Search among crystals of space group Imma for a target product of resistivity and mean free path

Which of 9 crystals of space group Imma has a product of resistivity and mean free path of 22.0 ×10⁻¹⁶ Ω m², within 0.4 ×10⁻¹⁶ Ω m²? The product of resistivity and mean free path is calculated for one candidate at a time with r2SCAN in the unnamed code. The table lists the volume per atom of every candidate, taken from earlier calculations.

```
candidate  volume per atom (Å³)
LaIn2                    28.462
WMoN                     12.129
AlCuW                    13.332
VMoN                     11.169
BaIn2                    32.611
AlCuMo                   13.451
TiMoN                    11.984
TiAlCu                   14.471
TaAlCu                   14.316
```

Trend from earlier results, limited to crystals of space group Imma: larger volume per atom, mostly larger product of resistivity and mean free path. Candidates are picked accordingly.

First calculated: WMoN, at 10.2 ×10⁻¹⁶ Ω m².

The value is below the target, so TiAlCu comes next. Its volume per atom, 14.471 Å³, is larger, and its result is 14.9 ×10⁻¹⁶ Ω m².

To bring the value up, LaIn2 is taken next, with a larger volume per atom of 28.462 Å³. It gives 22.1 ×10⁻¹⁶ Ω m².

It matches the target of 22.0 ×10⁻¹⁶ Ω m². Search complete after three runs.